I search for the strain along [0001] under uniaxial stress that gives Ca2TeSe (R3m) a transverse strain of −0.6 % (tolerance 0.1 %), calculating with LDA in CP2K. The settings available to me are -1.5, -0.75, +0.75 and +1.5 %, and no others.

Run 1, at +0.75 %, gives −0.3 %. A crystal that is stretched in one direction usually shrinks across it. With the current value too high, that points me to +1.5 %, and the run there gives −0.6 %. That is inside the tolerance, and I need no further runs.